This section looks for a crystal among 9 crystals that contain calcium whose shear modulus is 102.1 GPa, give or take 1.0 GPa. Candidates are calculated one by one with MACE-MPA-0 in MACE. The formation energy of every candidate is already known from earlier calculations. The table below collects these values.

| candidate | structure | formation energy (eV/atom) |
|---|---|---|
| Ca2SnO4 | Pbam | −2.637 |
| BaCaNb2O6 | P4mm | −2.868 |
| CaPt6PbO8 | Pm-3 | −0.918 |
| Ca3GaO | Pm-3m | −1.442 |
| CaEuTi2O6 | P4/mmm | −3.260 |
| SrCaPt3O8 | R3m | −1.514 |
| CaB6 | Pm-3m | −0.420 |
| CaMgHfGe2 | Cmmm | −0.471 |
| Ca4Mg7Zn | Amm2 | −0.129 |

Looking at earlier results for crystals that contain calcium, a higher formation energy usually comes with a lower shear modulus. The search makes use of this.

The first candidate is Ca3GaO, with a shear modulus of 30.8 GPa. The last result is too low, which points to a crystal with a lower formation energy. For CaEuTi2O6, with −3.260 eV/atom, we get 102.4 GPa. That does it. The calculation for CaEuTi2O6 gives 102.4 GPa, which meets the target after two runs.